For Sc4S3O3 (P2/m), the pressure giving a volume per atom of 14.8 Å³ within 0.1 Å³ is located with r2SCAN calculations in VASP. The settings available for runs are limited to 0, 4, 8 and 12 GPa.

A first run is made at 0 GPa, giving 15.8 Å³. It is known that pressure lowers the volume per atom. With the current value too high, 4 GPa was therefore chosen next, and 15.2 Å³ was obtained. From a straight line through the last two results, the target is expected at about 6.7 GPa. The run at 8 GPa, the nearest possible, gives 14.7 Å³. This is within the tolerance, and the search ends.

Listed below are all of the runs mentioned, in the order in which they were performed.

```
pressure (GPa)  volume per atom (Å³)
0                               15.8
4                               15.2
8                               14.7
```